### Which share of Sn replaced by Hf gives SiGeSn2O8 (Immm) the lattice parameter b we want?

At which share of Sn replaced by Hf does the lattice parameter b of SiGeSn2O8 (Immm) reach 6.500 Å, within 0.002 Å? I answer this with PBE calculations in GPAW 26.7.0. Keep in mind that the calculations cover just 0, 25, 50, 75 and 100 %. Values in between were not computed.

The first calculation is at 50 %. It gives 6.484 Å. Too low, but from one point I do not know which way to move. A second run at 25 % gives 6.460 Å. The linear estimate from the last two runs is about 67 %. I use 75 %, the nearest available setting, which gives 6.496 Å. Still not far enough, although the direction is right. The run at 100 % gives 6.506 Å. I have to stop without a setting that fits. 75 % and 100 % sit next to each other and bracket 6.500 Å, but each result is outside the tolerance. Of the two, 75 % comes closest at 6.496 Å. On a straight line between them, the target would be met at about 85 %.